For Hg2SeS (Cm), the mean nearest-neighbour distance should come to 2.565 Å, within 0.002 Å, and the task is to find the biaxial strain in the (001) plane that does this. Calculations are made with LDA in CP2K. The setup allows runs at -1.2, 0, +1.2 and +2.4 %, with no settings in between or beyond these.

The first run, at -1.2 %, gives 2.547 Å. So far the result is too low. It is known that stretching a crystal usually moves its atoms apart. That points to +1.2 % as the next setting, and it gives 2.562 Å. Closer, but not there yet. I continue to +2.4 % and get 2.570 Å. The target of 2.565 Å sits between the results for +1.2 % and +2.4 %, two neighbouring settings, and neither result is close enough. So the search stops here without a match. The closest run is +1.2 %, which gives 2.562 Å. A straight line between the two results would cross the target at about +1.7 %.